This work finds, by PBE calculations with GPAW, the thickness of a film with (110) faces for which the minimum direct gap of NaC (I4_1/acd) equals 3.359 eV to within 0.010 eV. Before the present calculations, each structure was relaxed with PBEsol. The accessible settings are limited to 4.7, 7.1, 9.5 and 11.8 Å.

Initially, at 4.7 Å, the value is 3.739 eV.

An initial calculation at the limit of the range gave a value above the target. Only settings in one direction are therefore left, and 9.5 Å follows with 3.359 eV.

The result agrees with the target of 3.359 eV within the tolerance, and the search is complete.